Adjusting the share of P replaced by Sb to set the band gap of GaP (wurtzite)

The question was at which share of P replaced by Sb the band gap of GaP (wurtzite) would reach 1.8 eV, within 0.1 eV. Calculations with r2SCAN+D3(BJ) in VASP were used to answer it. The atomic positions and cells had been relaxed with HSE06 before the present calculations were made. No settings other than 0, 25, 50 and 100 % could be used for the runs.

The first run, at 25 %, gave 0.9 eV. As the result lay below the target and the direction was not yet known, a second run was made at 50 %. This gave 0.5 eV. The last step had gone the wrong way, so the next run was made on the other side, at 0 %. It gave 1.7 eV. This lay within the tolerance of the target, and the search ended there after three runs.